Sn3PbTe2Se2 (I4/mmm), in-plane stress. Want -5.97 GPa, within 0.50 GPa. Will scan biaxial strain in the (001) plane. LDA calculations in GPAW. We can compute at -3, -1.5, +1.5 and +3 % and at no other settings.

At +1.5 % the value is 2.12 GPa. Value too high at this point. More stretching needs more tensile stress, so we try -1.5 % next. The run gives -2.60 GPa.

From a straight line through the last two results: about -3.6 %. Nearest setting, -3 %, gives -5.71 GPa. The result is within the tolerance. The search is finished after three runs.

Full list of runs, in sequence:

\begin{tabular}{lr}
\hline
strain (\%) & in-plane stress (GPa) \\
\hline
1.5 & 2.12 \\
-1.5 & -2.60 \\
-3 & -5.71 \\
\hline
\end{tabular}